## Finding a crystal with a chosen band gap among crystals that contain gallium

The task is to find, among 13 crystals that contain gallium, one with a band gap of 0.97 eV (within 0.10 eV). Candidates are calculated one by one using WC in FLEUR. The geometries used here had been relaxed with r2SCAN first.

The candidates and their known mean atomic mass are as follows.

```
candidate    structure  mean atomic mass (u)
Ga3Pt2           P-3m1                   120
GaRu3           I4/mmm                    93
GaIn3Cd2O8        R-3m                    55
LiGaSeS     I2_12_12_1                    47
Ti3Ga         P6_3/mmc                    53
YAl2GaN4            Pm                    34
GaIn3N4           R-3m                    59
GaInSe2         I4/mcm                    86
HfTi5Ga4          P4/m                    70
Sc3GaN4           C2/c                    33
GaHgTe2         I4/mcm                   131
GaAuSnS4           I-4                    73
GaAlN2            P3m1                    31
```

We can use a trend seen before in crystals that contain gallium: a higher mean atomic mass mostly comes with a smaller band gap. It points to the next candidate. Candidate one is YAl2GaN4, which gives 2.06 eV. The result is too high. We move to GaAuSnS4, whose mean atomic mass is higher at 73 u, and get 0.83 eV. By a linear estimate, the target needs a mean atomic mass of about 69 u. Among the remaining crystals, HfTi5Ga4 is closest at 70 u. Its result is 0.00 eV. The rule of thumb fails for HfTi5Ga4, whose result moved away from the target. The mean atomic mass is clearly not the whole story. Since the result is too low, we turn to LiGaSeS, which has a lower mean atomic mass (47 u). It gives 2.49 eV. Drawing a straight line through the last two results, the target should lie near a mean atomic mass of 61 u. The closest remaining candidate is GaIn3N4 (59 u), which gave 0.26 eV. The linear estimate is a mean atomic mass of about 55 u. GaIn3Cd2O8, whose mean atomic mass is 55 u, comes nearest and gives 0.98 eV. That fits the target of 0.97 eV. The crystal is found after six runs.